Finding the biaxial strain in the (110) plane that gives TiCu (P4/nmm) the wanted Fermi velocity

The question was at which biaxial strain in the (110) plane the Fermi velocity of TiCu (P4/nmm) comes to 3.888 ×10⁵ m/s, within 0.006 ×10⁵ m/s. I answered it by calculations with LDA in FLEUR MaX-R8.1. All structures had first been relaxed with r2SCAN, and the calculations were made on those. The calculations can only be carried out at -3, -1.5, 0, +1.5 and +3 %, so the answer is limited to these settings.

A first run at 0 % gave a value of 3.872 ×10⁵ m/s. Since the value was too low and the direction was not yet known, I made a second run at +1.5 %, obtaining 3.815 ×10⁵ m/s. The last step went the wrong way, so the next run was on the other side, at -1.5 %. It gave 3.887 ×10⁵ m/s. With this result the target is met within the tolerance, after three runs.